The aim is to find the biaxial strain in the (0001) plane that gives YAgSn (P6_3mc) a density of 7.27 g/cm³, within 0.02 g/cm³. This is worked out with a series of calculations using r2SCAN in GPAW 26.7.0. The choice is limited to the settings that can actually be calculated, namely 0, +1.2, +2.4 and +3.6 %.

The first run, at 0 %, gives 7.35 g/cm³.

With the current value too high, we can use a simple physical fact. Stretching a crystal usually lowers its density. Following this, the search moves to +1.2 % and obtains 7.23 g/cm³. The target of 7.27 g/cm³ turns out to lie in a gap between two neighbouring settings, 0 % and +1.2 %. Neither result is within the tolerance, so no setting qualifies. The closer one is +1.2 %, with 7.23 g/cm³, and a straight-line estimate between them places the target at about +0.8 %.